The volume per atom of MnPS3 (C2/m) as a function of strain along [100] under uniaxial stress, and where it meets the target

At what strain along [100] under uniaxial stress does the volume per atom of MnPS3 (C2/m) come to 19.84 Å³, within 0.03 Å³? Calculations with rev-vdW-DF2 in VASP 6.6.1 will settle this. The calculations are limited to a fixed set of settings, namely -4.5, -3, -1.5 and 0 %, and no values in between are available.

The first calculation is done at 0 %. It gives 19.93 Å³. The value so far is too high. Since stretching a crystal usually gives it more volume, the next setting should lie on the side this indicates, and so we take -3 %, which gives 19.59 Å³.

Since the results at -3 % and 0 % bracket the target, the next run is at -1.5 %, in between. We obtain 19.76 Å³. Between the neighbouring settings -1.5 % and 0 % the result passes the target of 19.84 Å³, yet neither run falls within the tolerance. The best we have is -1.5 %, which gives 19.76 Å³. If we interpolate linearly, the target corresponds to about -0.8 %.